## Which of the crystals that contain scandium has the wanted mean nearest-neighbour distance

PET-OMAD-S calculations in UPET are used to find, among 13 crystals that contain scandium, one with a mean nearest-neighbour distance of 2.96 Å. A result within 0.04 Å counts as a match. Candidates are calculated one by one. For all candidates, the mean atomic mass is known in advance. It is listed here.

```json
[
  {"candidate": "CaSc2Sn2 (P4mm)", "mean atomic mass (u)": 73.48},
  {"candidate": "Sc2Te2Se (P-6m2)", "mean atomic mass (u)": 84.82},
  {"candidate": "Sc2NbVSi4 (Pm)", "mean atomic mass (u)": 43.26},
  {"candidate": "Sc3Ge2Cl (P-3m1)", "mean atomic mass (u)": 52.60},
  {"candidate": "Sc2Al3Ga2N7 (Cm)", "mean atomic mass (u)": 29.17},
  {"candidate": "Sc2GeS4 (I4/mmm)", "mean atomic mass (u)": 41.54},
  {"candidate": "Sc3PbC (Pm-3m)", "mean atomic mass (u)": 70.82},
  {"candidate": "ScB2C2 (P4/mbm)", "mean atomic mass (u)": 18.12},
  {"candidate": "ScAg (CsCl type)", "mean atomic mass (u)": 76.41},
  {"candidate": "Y2Sc2Al3N7 (Cm)", "mean atomic mass (u)": 31.91},
  {"candidate": "K2NaScF6 (Fm-3m)", "mean atomic mass (u)": 26.01},
  {"candidate": "Lu3ScAu4Sn4 (P-43m)", "mean atomic mass (u)": 152.72},
  {"candidate": "Sc2AlIn5 (I4/mmm)", "mean atomic mass (u)": 86.37}
]
```

Within crystals that contain scandium, the mean nearest-neighbour distance is mostly larger where the mean atomic mass is higher. Earlier results show this trend. It guides which candidate comes next.

The first run is for Sc3Ge2Cl. Its mean nearest-neighbour distance is 2.68 Å.

The value falls short. Moving to a higher mean atomic mass, the next candidate is CaSc2Sn2 (73.48 u). It gives 2.89 Å.

By a straight line through the last two results, the target lies at a mean atomic mass of about 80.44 u. Among those not yet calculated, ScAg is closest, with 76.41 u. Its result is 2.93 Å.

The crystal meets the target. No further candidates are needed.